The ionisation energy of Bi2S3 (single layer) is to reach 6.53 eV, within 0.01 eV, by choice of the biaxial strain in its plane. Runs use PBE in Quantum ESPRESSO 7.5. Calculations can be run at 0, +1.2, +2.4 and +3.6 % only.

A first run at 0 % yields 6.47 eV.
The result of the first run, made at an end of the range, is too low. Only settings on one side are left, and +2.4 % comes next, giving 6.53 eV.
The result is within the tolerance, and the search stops.